For MnB2 (P6/mmm), the biaxial strain in the (0001) plane is changed until the volume per atom is 7.36 Å³, within 0.01 Å³. All runs are done with PBEsol in Quantum ESPRESSO. Only the values -1.6, -0.8, 0, +0.8 and +1.6 % can be sampled in the calculations.

At 0 %, the first run gives 7.43 Å³.

The value so far is too high. We know that stretching a crystal usually gives it more volume. The next run therefore used -1.6 %. It gave 7.30 Å³.

From a straight line through the last two points, the target lies at about -0.86 %. The run at -0.8 % gives 7.36 Å³.

This value is close enough to the target. The search is complete after three runs.